We looked for the share of In replaced by Ga that brings the mean nearest-neighbour distance of InSb (zinc blende) to 2.642 Å, with a tolerance of 0.009 Å, using PBEsol in Quantum ESPRESSO 7.5. Our choice was restricted to the settings we could actually run, which were 0, 25, 50, 75 and 100 %.

We started at 25 % and got 2.729 Å.
This is higher than we want, and we need a second point to see which way to go. At 75 % we get 2.676 Å.
We moved in the right direction, just not far enough. Going on to 100 % gives 2.643 Å.
That is within the tolerance, so the search stops here.